The band gap of Ga2AsP (P-4m2) was calculated with GPAW at the GLLB-SC level for several values of the shear strain between [110] and [001], until a value of 1.469 eV was reached within 0.007 eV. The atomic positions and cell parameters had been optimized with PBE before these calculations were performed. Runs can be performed only at the settings 0, +0.75, +1.5 and +2.25 %, and no intermediate values are accessible.

The search was started at 0 %, where 1.506 eV was found.

The first run sat at the edge of the available settings and exceeded the target. The search therefore moved inward to +1.5 %, where the result was 1.456 eV.

With the target between the values obtained at 0 % and +1.5 %, the setting +0.75 % was tried next, giving 1.490 eV.

The search ends without a suitable setting. The target of 1.469 eV lies between the results for the neighbouring settings +0.75 % and +1.5 %, but neither of them is within the tolerance. The closest result, 1.456 eV, is obtained with +1.5 %. Linear interpolation between the two results places the target at approximately +1.21 %.